**Working out the isotropic strain needed for a given pressure in CdTe (rock salt)**

We wanted to find the isotropic strain at which CdTe (rock salt) had a pressure of 4.5 GPa, give or take 0.3 GPa. For that we ran PBEsol in the unnamed code. Only the settings -2.95, -2.3, -1.43 and -0.2 % are admissible for the calculations.

Our first try was at -2.95 %, which came out at 6.3 GPa.

At this point the value was too high. We knew that compressing the lattice raises the pressure, so we moved to -2.3 %, which gave 4.6 GPa. This result was close enough to the target of 4.5 GPa, and the search ended after two runs.